The aim is to establish the thickness of a film with (110) faces for which the minimum direct gap of ZnSe (zinc blende) lies within 0.01 eV of 2.86 eV. To this end, runs at several settings were made with HSE06@PBE in GPAW. These calculations start from structures that had been relaxed with r2SCAN. The available settings are restricted to 6, 8, 10 and 11.9 Å, and no intermediate values can be computed.

Starting at 6 Å, one obtains 2.92 eV.

The next run uses 8 Å and gives 2.87 eV. It was chosen because the first run, at a setting at one end of the range, had given a value that was too high, which left only settings on one side.

This result agrees with the target of 2.86 eV within the tolerance, and the search ends after two runs.